### Identifying a candidate with the required maximum zone-centre phonon frequency without LO shift among crystals that contain tin

The aim is to find which of 9 crystals that contain tin has a maximum zone-centre phonon frequency without LO shift of 611.39 cm⁻¹, to within 30.00 cm⁻¹. The maximum zone-centre phonon frequency without LO shift is calculated for one candidate at a time with TPSS in VASP 6.6.1.

The candidates and their volume per atom, as obtained in earlier calculations, are tabulated below.

| candidate | volume per atom (Å³) |
|---|---|
| SnSiO4 (Pc) | 16.2 |
| LaSn3 (Cu3Au type) | 27.2 |
| HfSnO3 (cubic perovskite) | 14.0 |
| SiSn (R-3m) | 27.6 |
| Hg2Sn (antifluorite) | 28.5 |
| Mg2Sn (antifluorite) | 26.0 |
| MgAgSn (half-Heusler) | 22.9 |
| GeSnO4 (Cmmm) | 11.0 |
| SiSn (wurtzite) | 27.7 |

For crystals that contain tin, previous results indicate that the maximum zone-centre phonon frequency without LO shift is mostly lower where the volume per atom is larger, and the search makes use of this. MgAgSn is taken first, and its maximum zone-centre phonon frequency without LO shift is 192.98 cm⁻¹. This is too low, so a crystal with a smaller volume per atom comes next: HfSnO3, whose volume per atom is 14.0 Å³. It gives 594.79 cm⁻¹. This is the crystal that was sought, and the search ends here.